The mean nearest-neighbour distance of Zr3Ti2O10 (I4/mmm) as a function of pressure, with a search for a target value

At which pressure does the mean nearest-neighbour distance of Zr3Ti2O10 (I4/mmm) reach 2.1706 Å, within 0.0006 Å? I answer this with rigid-ion Morse calculations in LAMMPS. Only the settings 0, 1.5, 3 and 4.5 GPa can be calculated here.

At 0 GPa, the first result is 2.1744 Å. The value so far is too high. Since pressure usually brings the atoms closer together, I moved to 1.5 GPa, which gave 2.1703 Å. With this, the search is done. The result is within the tolerance, and it took two runs.